Search log for GeO2 (rutile): which pressure gives a maximum zone-centre phonon frequency without LO shift of 834.1 cm⁻¹, with a tolerance of 3.0 cm⁻¹? Each point is a PBEsol calculation in VASP. We can run at 0, 3, 6, 9 and 12 GPa, with nothing in between.

At 0 GPa, the first calculation returns 817.3 cm⁻¹.

With the starting run at the edge of the range and its value too low, all remaining candidates lie on one side. Result for 3 GPa: 833.8 cm⁻¹. Close enough to 834.1 cm⁻¹. Done after two runs.